I looked for a formation energy of −0.92 eV/atom, within 0.04 eV/atom, among 13 crystals of space group Pmm2. Each candidate was calculated in turn, using PBE in VASP. From earlier calculations, the candidates have the following mean nearest-neighbour distances.

| candidate | mean nearest-neighbour distance (Å) |
|---|---|
| Zr2TiTaSi4 | 2.6378 |
| Ta8C3N5 | 2.1906 |
| YScAlInN4 | 2.2053 |
| CrW3O12 | 1.7879 |
| Sc2Zn4CoPb4 | 2.8287 |
| Ge4Te2SeS | 2.7278 |
| ZrWPBr | 2.6132 |
| In3Au3Sb2 | 2.7987 |
| TaNbAsP | 2.5625 |
| MgZn3Se4 | 2.4982 |
| In4Sb3P | 2.7336 |
| TiTa2MoSi8 | 2.5162 |
| AlBSbN | 1.9016 |

The choice follows a trend seen for crystals of space group Pmm2: where the mean nearest-neighbour distance is larger, the formation energy is mostly higher too.

1. The first candidate was In3Au3Sb2. Its formation energy came out at −0.06 eV/atom.
2. Too high. Next was YScAlInN4, with a smaller mean nearest-neighbour distance of 2.2053 Å. The result was −0.94 eV/atom.

That matches −0.92 eV/atom within the tolerance. This is the one. It took two runs.